Finding the strain along [100] under uniaxial stress that gives ZrTaNbN3 (Amm2) the wanted mean nearest-neighbour distance

For ZrTaNbN3 (Amm2), the aim was to find the strain along [100] under uniaxial stress at which the mean nearest-neighbour distance reaches 2.2109 Å, to within 0.0006 Å. The calculations were made with PET-OMat-S in UPET 0.3.1. Only the settings -1.5, -0.75, 0, +0.75 and +1.5 % can be run, and no values in between.

I began at 0 %, which gave 2.2141 Å. With the result too high, I relied on the fact that stretching a crystal usually moves its atoms apart. That points towards -0.75 %, which gave 2.2109 Å. With this result the target is met within the tolerance, after two runs.